Identification of a crystal with a prescribed band gap among crystals of space group Pmn2_1

A band gap of 5.524 eV, within 0.300 eV, is sought among 15 crystals of space group Pmn2_1. For this purpose, the candidates are calculated individually with the unnamed code at the HSE06 level. All calculations were performed on structures previously relaxed with PBEsol. The candidates are listed below together with their mean atomic masses, which are known in advance.

```
candidate   mean atomic mass (u)
Li3VO4                     16.97
YTaO4                      55.64
MgCoO2                     28.81
FeRuTeC                    74.13
SrCaH4                     21.96
GaCuS2                     49.35
FeRuCS                     50.25
TiMnO4                     27.80
CsRbPb2Br6                111.22
Li3TaO4                    33.22
FeSbTeC                    79.30
FeCoTeC                    63.60
Li3PO4                     14.47
MgZnO2                     30.42
HfWO5                      63.19
```

The choice of the next candidate was guided by earlier results for crystals of space group Pmn2_1, according to which the band gap mostly falls as the mean atomic mass rises.

For MgCoO2, the first candidate, the band gap is calculated to be 2.604 eV.

With the result below the target, Li3PO4 is selected next for its lower mean atomic mass of 14.47 u. This yields 7.942 eV.

The straight line through the latest two results reaches the target near a mean atomic mass of 20.97 u. SrCaH4, whose mean atomic mass of 21.96 u is the closest of the remaining candidates, is calculated next and gives 3.900 eV.

Assuming a linear relation between the last two points, the target corresponds to a mean atomic mass of roughly 18.95 u. Among the candidates left, Li3VO4 is closest at 16.97 u, and it yields 5.709 eV.

This crystal is thus the one sought, and no further candidates were calculated. In total, four runs were made.